### Searching among crystals that contain strontium for a chosen formation energy

Calculations with PBE in VASP are used to identify which of 11 crystals that contain strontium reaches a formation energy of -2.006 eV/atom, within 0.040 eV/atom. The candidates are treated one at a time.

Previous calculations have established the mean nearest-neighbour distance of all the candidates, which are summarised in the table below.

| candidate | mean nearest-neighbour distance (Å) |
|---|---|
| SrLaAgTeO6 (F-43m) | 2.175 |
| SrCdPCl (Pmm2) | 2.698 |
| SrCaCu2Se4 (P4/mmm) | 2.640 |
| BaSrPb2S4O16 (Pm) | 1.678 |
| Sr2ZrTiO6 (Fm-3m) | 2.161 |
| Sr2GaAuO4 (P4/mmm) | 2.258 |
| Sr2RhS2O2 (Imm2) | 2.291 |
| Sr2TiNbS6 (P4/mmm) | 2.583 |
| Sr4Te3Se (Pm-3m) | 3.315 |
| Sr3Ni2O5 (Immm) | 2.119 |
| BaSrMnCoO5 (Pmmm) | 2.097 |

Previous results for crystals that contain strontium reveal that the mean nearest-neighbour distance and the formation energy tend to rise together, those with a larger mean nearest-neighbour distance mostly having a higher formation energy. This helps to narrow the search.

The search starts with Sr2RhS2O2, which gives -1.467 eV/atom. The result exceeds the target, and the search turns to a smaller mean nearest-neighbour distance. The choice is BaSrMnCoO5, at 2.097 Å, which yields -2.004 eV/atom. The result identifies this crystal as the one sought, which concludes the search.